Among 12 crystals that contain molybdenum, the search is for a crystal with a formation energy of -1.845 eV/atom, within 0.070 eV/atom, and the candidates are taken one by one and calculated with rVV10 using the unnamed plane-wave code. For each of the candidates, the mean nearest-neighbour distance is known from previous calculations, as summarised in the table that follows.

| candidate | structure | mean nearest-neighbour distance (Å) |
|---|---|---|
| CoMoTeO6 | P2_12_12 | 1.8772 |
| NbMoSe4 | Cm | 2.5897 |
| TaMoSe4 | Cm | 2.5932 |
| WMoSe2S2 | P-6m2 | 2.5045 |
| NbMoSeS3 | Pm | 2.4742 |
| MoSn3Se8 | P-3m1 | 2.7279 |
| VMoTe3S | P3m1 | 2.6463 |
| CrMoO6 | P2_1/m | 1.7161 |
| MoO3 | Pnma | 1.7773 |
| MoTe2 | CdI2 type | 2.7797 |
| ReMoTe4 | P-6m2 | 2.7527 |
| Pt2MoS6 | C2/m | 2.4362 |

For crystals that contain molybdenum, earlier results indicate that a larger mean nearest-neighbour distance mostly comes with a higher formation energy. This relation is used to direct the search. Starting with NbMoSeS3, the calculation gives a formation energy of -0.978 eV/atom. The result is too high, so a candidate with a smaller mean nearest-neighbour distance is needed, and CoMoTeO6, at 1.8772 Å, gives -1.524 eV/atom. Since this is too high, a crystal with a smaller mean nearest-neighbour distance is taken next: CrMoO6, with a mean nearest-neighbour distance of 1.7161 Å, which gives -1.886 eV/atom. The search therefore ends with this crystal, which matches the target of -1.845 eV/atom after three runs.